The task is to find, among 15 crystals of four elements, a crystal with a refractive index of 2.6, within 0.1. We calculate the refractive index for one candidate after another, with PBEsol in the unnamed plane-wave code.

For reference, we list the band gap of each candidate. These values come from earlier calculations.

| candidate | structure | band gap (eV) |
|---|---|---|
| AlGa2BN4 | Cm | 2.8 |
| Mg2GeSnP4 | I-4 | 1.5 |
| LiCSN | R3m | 4.3 |
| Sr2NbGaO6 | Fm-3m | 3.4 |
| Sc3AgAs2Se2 | P-4m2 | 1.0 |
| Ba3Ti2SnO9 | P-3m1 | 2.6 |
| Zr2GeSnO8 | I-4 | 3.5 |
| BaZr2PbO6 | Fm-3m | 2.9 |
| Zn4Si3GeO12 | R3 | 3.1 |
| ZrHfSn2O8 | Pmm2 | 2.9 |
| Ba2CuAgO3 | Cm | 1.6 |
| AlGa3Te2S4 | Cm | 2.0 |
| Al4SeC2S | I-4 | 1.4 |
| Cd2SiGeP4 | I-4 | 1.2 |
| BaYSe2F | P4/mmm | 1.5 |

In earlier results for crystals of four elements, crystals whose band gap is larger mostly have a refractive index that is lower. This gives us a reasonable order in which to try the candidates.

1. The calculation for Zr2GeSnO8 comes first and gives 2.3.
2. The result is below the target. We therefore choose a candidate with a smaller band gap, namely ZrHfSn2O8 at 2.9 eV, and obtain 1.8.
3. Against our rule of thumb, ZrHfSn2O8 takes us away from the target. Other factors besides the band gap must matter, and we proceed with the search. We are below the target, and a crystal with a smaller band gap comes next: Cd2SiGeP4, at 1.2 eV. Its result is 3.5.
4. From a linear estimate based on the last two runs, the target should lie at a band gap near 2.1 eV. The closest candidate left is AlGa3Te2S4, with 2.0 eV. Its result is 2.6.

That matches the target of 2.6, so this is the crystal we wanted, and the search is complete after four runs.